Which biaxial strain in the (0001) plane gives the wanted strain normal to the plane for Ga2TeSe (P6_3mc)

The strain normal to the plane of Ga2TeSe (P6_3mc) should come to -0.84 %, within 0.20 %. The question is which biaxial strain in the (0001) plane achieves this. Runs with PET-MAD-S 1.6+D3(BJ) in UPET are used to find out. Only -3, -1.5, +1.5 and +3 % can be used. Other settings are not available for runs.

A first calculation at -3 % gives 1.51 %. The value so far is too high. It is known that a crystal that is stretched in a plane usually gets thinner across it. The next setting is therefore +1.5 %. It gives -0.84 %. The target is met. The search ends here, after two runs.